## Candidate search for a specified substitution energy among antimony-doped crystals that contain selenium

This search looked for a crystal among 13 antimony-doped crystals that contain selenium whose substitution energy was 1.847 eV to within 0.070 eV. Each candidate was calculated separately with PBEsol in VASP. Values of change in volume per atom for each candidate, taken from earlier calculations, were as follows.

```
candidate  crystal structure                      defect  change in volume (%)
Pb3SeS2                P-3m1  Sb-doped, cell of 24 atoms                -0.727
Al2Se3                    R3  Sb-doped, cell of 40 atoms                 2.129
Cd4TeSeS2               Pmm2  Sb-doped, cell of 32 atoms                 1.069
MnSe               rock salt  Sb-doped, cell of 28 atoms                 2.101
Zn2TeSe                  R3m  Sb-doped, cell of 28 atoms                 1.242
MgZnSeS                 P3m1  Sb-doped, cell of 36 atoms                 1.343
SnPbSeS                  R3m  Sb-doped, cell of 28 atoms                -0.623
FeSe2                   Pnnm  Sb-doped, cell of 24 atoms                 1.694
Cd3TeSe2                P2_1  Sb-doped, cell of 24 atoms                 1.410
Mg3TeSeS                P3m1  Sb-doped, cell of 24 atoms                 1.970
Zn4CdSe4S                R3m  Sb-doped, cell of 30 atoms                 2.774
CdHgTeSe                 R3m  Sb-doped, cell of 28 atoms                 0.912
Te5Se4                    P1  Sb-doped, cell of 36 atoms                 0.338
```

The choice was guided by earlier results for antimony-doped crystals that contain selenium: in most of them, a larger change in volume per atom came with a higher substitution energy. The search began with Sb-doped FeSe2, whose substitution energy came out as 0.900 eV. The result was below the target, so the next candidate had a larger change in volume per atom. This was Sb-doped Zn4CdSe4S (2.774 %), which gave 2.435 eV. A straight line through the last two results gave about 2.360 % for the change in volume per atom at the target. The candidate left closest to this was Sb-doped Al2Se3, at 2.129 %, and it gave 1.862 eV. With a result within the tolerance around the target of 1.847 eV, this crystal was taken as the match after three runs.